# The mean nearest-neighbour distance of ScGe2SbTe5 (P3m1) as a function of pressure

For ScGe2SbTe5 (P3m1), the mean nearest-neighbour distance depends on the pressure. We look for the setting that gives 2.8657 Å, within 0.0020 Å, using LDA in SIESTA 5.4.2. The choice is restricted. Runs are possible at 0, 1, 2 and 3 GPa, and not at values in between.

The first run, at 0 GPa, gives 2.9020 Å. Here the result is too high. Since pressure usually brings the atoms closer together, we can tell where to look rather than guess. The next run uses 1 GPa, and it yields 2.8891 Å.

Drawing a straight line through the last two results, we expect the target near 2.8 GPa. We run at 3 GPa, the closest setting available, and obtain 2.8657 Å. The result lies within the tolerance, so no further runs are needed.